Which of the 11 crystals that contain sodium reaches a band gap of 2.3 eV, within 0.1 eV? We answer this by calculating candidates one at a time with PBEsol in VASP 6.6.1. Previous calculations supply the formation energy of each candidate. They are summarised in the following table.

\begin{tabular}{lrr}
\hline
candidate & structure & formation energy (eV/atom) \\
\hline
Na2ZnGeO4 & Pmm2 & -1.56 \\
Na2HgSiO4 & C222\_1 & -1.86 \\
Na2Li2TaNb3O12 & R3 & -2.65 \\
Na3CaLuSe4 & P-43m & -1.20 \\
Na2TiMoO6 & R3 & -2.40 \\
Na4HgP2 & R-3m & -0.34 \\
NaCr2CuF8 & Immm & -2.34 \\
Na3SbAs2Cl2 & Fmm2 & -0.67 \\
BaNaSi4 & P2/m & -0.18 \\
NaLiTa2O6 & Fm-3m & -2.67 \\
Na2ZnSnO4 & P1 & -1.69 \\
\hline
\end{tabular}

For crystals that contain sodium, previous results suggest that the formation energy and the band gap tend to move in opposite directions: a higher formation energy mostly means a smaller band gap. The search makes use of this.

1. A first run for NaCr2CuF8 yields 0.0 eV.
2. The result is below the target, which points to a crystal with a lower formation energy. Next is NaLiTa2O6 (-2.67 eV/atom), giving 2.3 eV.

With this value inside the tolerance, the search is complete and this crystal is the answer.